## Finding the biaxial strain in the (001) plane that gives Sc3InN4 (C2/m) the volume per atom we want

You wanted to know at which biaxial strain in the (001) plane Sc3InN4 (C2/m) has a volume per atom of 11.27 Å³, to within 0.03 Å³. I ran PET-MAD-S 1.6 in UPET at several settings to find out. Runs are possible at -3, -2, -1 and 0 % and at no setting in between.

Starting at 0 %, the calculation gave 11.65 Å³.
With the current value too high, and given that stretching a crystal usually gives it more volume, the sensible next step was -1 %. It produced 11.49 Å³.
A linear estimate from the last two runs gives about -2.4 %. Running at -2 %, the nearest setting available, gave 11.33 Å³.
Moving further in the same direction, to -3 %, gave 11.17 Å³.
Neither of the adjacent settings -3 % and -2 % gets within the tolerance, although 11.27 Å³ lies between what they give. The best of them is -2 %, with 11.33 Å³. By linear interpolation the target would be reached at about -2.4 %, which is not one of the available settings.

The table that follows lists the same runs again, in the order in which they were made.

```
strain (%)  volume per atom (Å³)
0                          11.65
-1                         11.49
-2                         11.33
-3                         11.17
```